## Candidates for a target estimated Vickers hardness among crystals of two elements

The search covers 12 crystals of two elements. Target: an estimated Vickers hardness of 14.40 GPa, tolerance 0.20 GPa. Each candidate is calculated separately with SevenNet-l3i5 in SevenNet.

For each candidate, bulk modulus is already available from earlier calculations:

```
candidate,structure,bulk modulus (GPa)
SiGe2,Pmn2_1,73.74
Si3Ge,P-4m2,85.58
GeSn,zinc blende,54.75
Si7C,Pmm2,93.91
SiGe9,Imm2,65.45
Si7Ge3,Cm,83.91
SiGe3,P-4m2,72.39
AlP,zinc blende,86.06
GaN,wurtzite,175.07
GaAs,zinc blende,60.50
Si7Sn9,P3m1,50.82
SiSn,P3m1,56.63
```

The choice of candidate follows a trend seen in earlier results for crystals of two elements. There, a higher bulk modulus mostly comes with a higher estimated Vickers hardness.

First run: Si7Ge3, giving 6.50 GPa. The result is below the target, so the next candidate has a higher bulk modulus: GaN, at 175.07 GPa. It gives 14.32 GPa. This crystal meets the target of 14.40 GPa within tolerance. The search ends after two runs.